Which pressure gives HfSeS (P3m1) a density of 7.20 g/cm³, to within 0.02 g/cm³? We find out by calculating with PBE+D3(BJ) in VASP. Here the calculations cover 0, 0.5, 1 and 2 GPa and no other settings.

The first run, at 0 GPa, gives 7.01 g/cm³. Right now we are too low. Here the physics helps: pressure raises the density. That points us to 1 GPa, which gives 7.20 g/cm³. Close enough: the result sits within the tolerance, so the search ends here.